The search looks among 13 crystals that contain nickel for one with a maximum atomic spin moment of 0.732 μB, within 0.100 μB. Candidates are calculated one by one with revPBE in SIESTA. The crystal structures were relaxed beforehand with PBEsol.

Earlier calculations provide the density of states near the Fermi level of all candidates. They are listed here.

| candidate | DOS within 0.2 eV of the Fermi level (states/eV per atom) |
|---|---|
| Ni6Pd (Immm) | 1.591 |
| FeNi (WC type) | 0.800 |
| NiPt (R-3m) | 1.413 |
| Fe5Ni2Pt3 (P4/mmm) | 0.697 |
| MnNiPdGe (F-43m) | 0.535 |
| CoNiRu2 (R-3m) | 1.275 |
| VNi2Sn (Heusler) | 1.304 |
| NiReBi (half-Heusler) | 1.060 |
| Mn2Fe5Ni (Amm2) | 1.459 |
| MnFeNiPt (Pmmm) | 1.155 |
| MnCoNiGe (F-43m) | 0.908 |
| Fe2NiSi (F-43m) | 0.842 |
| Fe3Ni (Cu3Au type) | 1.291 |

Earlier data on crystals that contain nickel show that the maximum atomic spin moment is mostly smaller where the density of states near the Fermi level is higher. This holds for crystals that contain nickel and directs the search.

1. Fe3Ni comes first and gives a maximum atomic spin moment of 2.183 μB.
2. Too high, so the search moves to a higher density of states near the Fermi level. Ni6Pd, with 1.591 states/eV per atom, gives 0.692 μB.

Ni6Pd meets the target with 0.692 μB, after two runs.